Screening crystals of space group Pm for a target Young's modulus

We search 11 crystals of space group Pm for one with a Young's modulus of 68 GPa. A deviation of up to 7 GPa is accepted. Each candidate is calculated in turn with MACE-MPA-0+D3(BJ) in MACE 0.3.16. The table below gives the mean nearest-neighbour distance for each candidate. These values come from earlier calculations.

| candidate | mean nearest-neighbour distance (Å) |
|---|---|
| GaIn5As2P4 | 2.515 |
| Bi2Sb2Te5S | 2.944 |
| PtSn3Se3S5 | 2.540 |
| Al2Ga2InP5 | 2.375 |
| In3SbAs2 | 2.677 |
| Al2GaIn2P5 | 2.405 |
| Si2GeSnO8 | 1.844 |
| Zr3HfO8 | 2.110 |
| Cs3RbAs4O8 | 2.074 |
| Bi4Sb4Te5SeS6 | 2.894 |
| Zn4Te3Se | 2.554 |

We use a rule from earlier results for crystals of space group Pm. In these crystals, the Young's modulus mostly falls as the mean nearest-neighbour distance rises. So a larger mean nearest-neighbour distance points to a lower Young's modulus.

1. The search begins with Al2GaIn2P5, which gives 104 GPa.
2. The result is too high. The search moves to a larger mean nearest-neighbour distance. The next candidate is GaIn5As2P4, at 2.515 Å. It yields 71 GPa.

The value meets the target of 68 GPa. The search ends with this crystal.